Using LDA in GPAW, the minimum direct gap is calculated for candidates from 11 crystals of space group I4/mmm in turn until one lies within 0.070 eV of 1.247 eV. Before the present calculations, each structure was relaxed with PBE. The mean atomic mass is already known for every candidate and is listed below.

| candidate | mean atomic mass (u) |
|---|---|
| Ba2PbO4 | 78.0 |
| Rb5H4Cl | 46.7 |
| Pb3SeS2 | 127.4 |
| Bi2SeO2 | 105.8 |
| SrPb2Cl6 | 79.4 |
| Ta2O5 | 63.1 |
| CaPb2Cl6 | 74.1 |
| Sr2HfO4 | 59.7 |
| CsAuI3 | 142.1 |
| CdPb2Cl6 | 82.2 |
| ZnPb2Cl6 | 76.9 |

The candidates are crystals of space group I4/mmm. For such crystals of space group I4/mmm, earlier results link a higher mean atomic mass with a smaller minimum direct gap in most cases. The choice relies on this link.

The first calculation, for Ba2PbO4, yields a minimum direct gap of 1.490 eV.

The result is too high, so the next candidate has a higher mean atomic mass: SrPb2Cl6, at 79.4 u. It gives 1.693 eV.

The result for SrPb2Cl6 moved away from the target, against the rule of thumb, so mean atomic mass alone does not decide the outcome. The search continues. To bring the value down, CdPb2Cl6 is calculated next, with a higher mean atomic mass of 82.2 u. It yields 2.081 eV.

Contrary to the expected trend, CdPb2Cl6 moved the value away from the target. The mean atomic mass is therefore not the only factor, and the search goes on. To bring the value down, Bi2SeO2 is calculated next, with a higher mean atomic mass of 105.8 u. It yields 1.220 eV.

With this result the target of 1.247 eV is met, and the search stops after four runs.